The question here is what strain along [001] under uniaxial stress brings the uniaxial stress of Al5AsP4 (I-4) to 1.2 GPa, to within 0.2 GPa. Calculations with r2SCAN in GPAW answer it. The settings we could run are -2.4, -1.2, +1.2 and +2.4 %. Nothing in between was computed.

Starting at −2.4 % gives −2.0 GPa. More stretching needs more tensile stress. Given that the value is too low, −1.2 % is the sensible next setting, and it gives −1.1 GPa. A straight line through the last two runs reaches the target at about +1.9 %. The nearest available setting is +2.4 %, which gives 2.3 GPa. A linear estimate gives about +1.2 %. The closest available setting is +1.2 %, with 1.1 GPa. Close enough to the target of 1.2 GPa. Done after four runs.

Below is the full list of runs, in the order I made them.

| strain (%) | uniaxial stress (GPa) |
|---|---|
| −2.4 | −2.0 |
| −1.2 | −1.1 |
| 2.4 | 2.3 |
| 1.2 | 1.1 |